Calculations with LDA, performed in CP2K 2026.2 for one candidate at a time, are used to find which of 14 crystals of space group C2 has a band gap of 4.82 eV to within 0.20 eV. The volume per atom of each candidate is known from earlier calculations and is listed below.

```
candidate     volume per atom (Å³)
AlGa3In2P6                   21.36
ScInSi2O7                    11.46
CsRbLa2Si8                   23.11
Al2Ag2Se3S                   22.44
B3AsO6                       10.45
In5Sb2As3                    29.95
Cd2SeS                       25.91
Ga2In4Sb3As3                 28.54
YScSi2O7                     11.70
Cd2As3P                      23.32
Al2Ga4SbAs4P                 22.70
Mg3ZnSe2S2                   23.08
In4N3F3                      13.77
Si3Ge3N8                     10.13
```

Since earlier results for crystals of space group C2 show a smaller band gap mostly where the volume per atom is larger, the candidates are chosen with this in view.

For Mg3ZnSe2S2, the first candidate, the band gap comes out as 2.32 eV. As the result falls short of the target, the next candidate should have a smaller volume per atom. YScSi2O7, at 11.70 Å³, is chosen and yields 4.78 eV. The calculation for YScSi2O7 gives 4.78 eV, which meets the target. The search thus ends after two runs.